Biaxial strain in the (111) plane needed to reach a target volume per atom in Ca2Ta2O7 (Fd-3m)

We look for the biaxial strain in the (111) plane at which the volume per atom of Ca2Ta2O7 (Fd-3m) equals 13.146 Å³, allowing a tolerance of 0.020 Å³. The answer comes from calculations with PBEsol in VASP. The runs were limited to -0.75, 0, +0.75 and +1.5 %, and any answer has to be chosen from among these settings.

We begin at 0 %, where the calculation gives 12.870 Å³. The value so far is too low. Since stretching a crystal usually gives it more volume, the next setting to try is +0.75 %, which gives 13.012 Å³.

A linear estimate from the last two results puts the target near +1.46 %. We run the closest available setting, +1.5 %, and obtain 13.155 Å³. The value is within the tolerance, which completes the search after three runs.